Calculations with HSE06, performed in VASP, are used to determine the strain along [001] under uniaxial stress at which HfSiO4 (I4_1/amd) attains a uniaxial stress of -2.02 GPa, to within 0.40 GPa. The set of settings at which calculations were possible is limited to -1, -0.5, +0.5 and +1 %.

The first calculation, at -1 %, gives -4.35 GPa.

Given that the present result is too low, and given that more stretching needs more tensile stress, the appropriate next setting is -0.5 %. It gives -2.14 GPa. With this result inside the tolerance, the search is complete after two runs.